# The effective electron mass of crystals that contain zirconium and the search for a given value

I searched 13 crystals that contain zirconium for an effective electron mass of 0.734 mₑ, allowing 0.030 mₑ. The calculations were made with PBE in VASP 6.6.1, one candidate after another.

The table below lists the band gap of each candidate, as known from earlier calculations.

| candidate | structure | band gap (eV) |
|---|---|---|
| Zr3TiS8 | Amm2 | 0.50 |
| CaSc2ZrO6 | R3 | 4.30 |
| LaZr2CuO6 | P4/mmm | 0.73 |
| BaCaZr2O6 | Pmm2 | 3.26 |
| Zr3HfSe8 | P-4m2 | 0.38 |
| ZrSi2GeO8 | P3m1 | 3.92 |
| ZrSO5 | Pnma | 3.76 |
| LiLaZrTiO6 | P2/m | 1.93 |
| Mg2ZrHfO6 | I4/m | 2.03 |
| ZrO2 | I4_1/amd | 3.89 |
| Zr2N2O | P1 | 1.95 |
| BaCaZrHfO6 | Pmmm | 3.36 |
| Sr4ZrTi3O12 | Im-3m | 2.05 |

Earlier results for crystals that contain zirconium show that those with a larger band gap mostly have a larger effective electron mass. I used this to guide the choice of candidates. The first calculation, for CaSc2ZrO6, gave 2.681 mₑ. This value is too high. A smaller band gap was called for, so I chose Zr3HfSe8, at 0.38 eV, which gave 0.523 mₑ. On a straight line through the two latest results, the target corresponds to a band gap of about 0.76 eV. Among the remaining crystals, LaZr2CuO6 is closest at 0.73 eV. It gave 0.401 mₑ. This went against the rule of thumb: with LaZr2CuO6, the value moved further from the target. Evidently the band gap is not the only factor, and I continued. As the value was too low, I moved to LiLaZrTiO6, whose band gap of 1.93 eV is larger. It gave 0.753 mₑ. The search can stop here, as this crystal matches the target value, 0.734 mₑ.